I want to know at what biaxial strain in the (001) plane the volume per atom of La2Co3 (Cmce) comes to 19.12 Å³, within 0.01 Å³, and I determine this from PBE calculations run in VASP 6.6.1. I can run the calculation at -1, 0, +1 and +2 % and at no other setting.

At 0 % the result is 19.19 Å³.
It is known that stretching a crystal usually gives it more volume. The value I have is too high, so I stepped to −1 % on the appropriate side and obtained 19.12 Å³.
That is within tolerance, so I stopped there.